Which share of Pt replaced by Rh gives Pt (fcc) the lattice parameter a we want

At what share of Pt replaced by Rh does the lattice parameter a of Pt (fcc) come to 3.7806 Å (within 0.0070 Å)? To find out, we ran PBEsol calculations in VASP 6.6.1. Only a fixed set of settings is available for runs, namely 0, 25, 50, 75 and 100 %.

At 75 %, the first calculation gives 3.8127 Å. The value is too high, but one run does not show the direction. We try 100 % next and get 3.7792 Å. The target of 3.7806 Å is met within the tolerance, and the search ends here. Interpolated between the runs, exactly 3.7806 Å falls at about 99.0 %.